The task is to find, among 10 crystals of the Cu3Au type that contain zinc, a crystal whose elastic constant C12 is 36.30 GPa. A deviation of 3.00 GPa is allowed. The calculations use PBEsol in VASP, one crystal after another. Earlier calculations give the formation energy of each candidate. They are listed below.

```
candidate  formation energy (eV/atom)
MnZn3                           -0.02
NbZn3                           -0.17
VZn3                            -0.06
Zn3Ni                           -0.17
TaZn3                           -0.08
ZnAu3                           -0.13
Sc3Zn                           -0.11
Zn3Sn                            0.13
ZnAg3                           -0.04
NaZn3                            0.17
```

Among crystals of the Cu3Au type that contain zinc, a higher formation energy mostly goes with a lower elastic constant C12. This is known from earlier results, and it guides our choice.

Start with MnZn3. Its elastic constant C12 is 78.37 GPa. We are too high. A crystal with a higher formation energy should help. Zn3Sn has 0.13 eV/atom and gives 52.98 GPa. Too high. We move to a higher formation energy and choose NaZn3 (0.17 eV/atom). This gives 36.44 GPa. This matches the target of 36.30 GPa, so this crystal is the answer.